For K2CuAs (Cmcm), I searched for the biaxial strain in the (001) plane that sets its mean nearest-neighbour distance to 2.8766 Å, within 0.0020 Å, using PBE in VASP. I could only run the calculations at -2.25, -1.5, -0.75 and 0 %, so the answer has to come from those settings.

The first calculation, at -1.5 %, comes out at 2.8630 Å. So far the value was too low. It is well established that stretching a crystal usually moves its atoms apart, so the next setting to try was -0.75 %, and it gave 2.8775 Å. This falls within the tolerance, and I stopped there.